## Selection of crystals that contain platinum with a given volume per atom

Among 14 crystals that contain platinum, a crystal with a volume per atom within 0.20 Å³ of 16.79 Å³ is sought. Each candidate is calculated in turn with MACE-MPA-0, using MACE. The known mean atomic mass of the candidates is as follows.

| candidate | structure | mean atomic mass (u) |
|---|---|---|
| Fe4Ni3Pt | Cmmm | 74.32 |
| Fe5CuPt2 | Cmmm | 91.62 |
| LiPtF6 | R-3 | 39.50 |
| Mn2Ni9Pt | P4/mmm | 69.43 |
| Co2Ni5Pt | Cmmm | 75.80 |
| Au3Pt3Mo2 | P4mm | 171.01 |
| LiAgPtSn | F-43m | 107.15 |
| Al2Co2CuPt | P-4m2 | 71.74 |
| NiPtSe2 | P-3m1 | 102.93 |
| CuAu2Pt3 | C2/m | 173.79 |
| Al4Ni3Pt | R3 | 59.89 |
| PtMo | Pmma | 145.52 |
| PtP2 | C2/c | 85.68 |
| CuPt | CsCl type | 129.31 |

Since earlier results for crystals that contain platinum mostly pair a higher mean atomic mass with a larger volume per atom, the candidates are chosen accordingly.

We start with NiPtSe2, which gives 17.61 Å³. This lies above the target. With its lower mean atomic mass of 85.68 u, PtP2 is calculated next and gives 16.98 Å³. This crystal meets the target of 16.79 Å³ within the tolerance, and the search stops.